To find the pressure giving Si3GeC2 (C222) a density of 3.84 g/cm³ (tolerance 0.01 g/cm³), a series of PET-OMAD-S calculations was carried out in UPET 0.3.1. Calculations are available only at 0, 3, 6 and 9 GPa.

The initial calculation, at 0 GPa, returns 3.77 g/cm³. At this stage the result is too low. It is known that pressure raises the density, so the search moved to 3 GPa, which gave 3.84 g/cm³. This meets the target within the tolerance, so the search is complete after two runs.